Our goal: tune the strain along [0001] under uniaxial stress until the transverse strain of AlN (wurtzite) comes to 0.185 %, to within 0.040 %. Each run is a PET-OMat-S calculation done in UPET 0.3.1. Keep in mind that runs are possible only at -2, -1, +1 and +2 %, and at no other setting.

A first run at −2 % gives 0.404 %.

Here the physics tells us where to go: a crystal that is stretched in one direction usually shrinks across it. Our value is too high, so we step to +1 % and get −0.158 %.

Putting a straight line through the last two results puts the target at roughly −0.8 %. The closest setting is −1 %, and there we get 0.190 %.

This is close enough to 0.185 %, and we can stop after three runs.